Calculations with HSE06, run in VASP, are used to find the strain along [110] under uniaxial stress at which GaN (zinc blende) has a volume per atom of 11.416 Å³ to within 0.009 Å³. No settings other than -1.6, -0.8, 0, +0.8 and +1.6 % are available for calculation.

Starting at -1.6 % gives 11.273 Å³.

The value so far is too low. Since stretching a crystal usually gives it more volume, the next setting is 0 %, which gives 11.368 Å³.

Drawing a straight line through the last two results gives about +0.81 %, so the next run is at +0.8 %, the nearest setting. It gives 11.414 Å³.

That meets the target of 11.416 Å³ within the tolerance, and the search stops after three runs.